The task is to find, among 13 crystals that contain rhodium, a crystal whose linear thermal expansion coefficient at 300 K is 11.3 ×10⁻⁶/K within 0.3 ×10⁻⁶/K. Calculations with PBEsol in VASP treat one candidate after another. The table lists the bulk modulus of every candidate, taken from earlier calculations.

```
candidate    structure  bulk modulus (GPa)
RhIr            P4/mmm              345.65
YRh          CsCl type              121.86
LiAl2Rh        Heusler              128.89
V3Rh             Pm-3n              237.29
LaRh3B           Pm-3m              186.45
Ag3Rh       Cu3Au type              149.14
Al4Ni3Rh         Im-3m              180.97
LiGa2Rh        Heusler              122.91
TiRh3       Cu3Au type              260.66
Al4RhIr3         Im-3m              239.93
Na2LiRh3O6        C2/m              128.65
ZnRh         CsCl type              200.26
ZrRh3       Cu3Au type              239.31
```

Earlier results for crystals that contain rhodium show that those with a higher bulk modulus mostly have a smaller linear thermal expansion coefficient at 300 K. This guides the choice among the candidates. For Na2LiRh3O6, calculated first, the result is 15.2 ×10⁻⁶/K. Too high. The next candidate should have a higher bulk modulus, so we take ZnRh (200.26 GPa). Its result is 10.7 ×10⁻⁶/K. Based on a straight line through the last two values, the target lies at a bulk modulus of approximately 190.71 GPa. The closest candidate not yet calculated is LaRh3B, at 186.45 GPa, and its result is 8.1 ×10⁻⁶/K. Against the rule of thumb, LaRh3B lies further from the target. Other factors than the bulk modulus play a part, and we go on. To raise the result, we choose Ag3Rh, whose bulk modulus of 149.14 GPa is lower. The calculation gives 13.4 ×10⁻⁶/K. A straight line through the last two results puts the target at a bulk modulus of about 163.92 GPa. Of the remaining candidates, Al4Ni3Rh comes nearest, with 180.97 GPa, and it gives 11.3 ×10⁻⁶/K. This result lies within the tolerance, which identifies the crystal being searched for.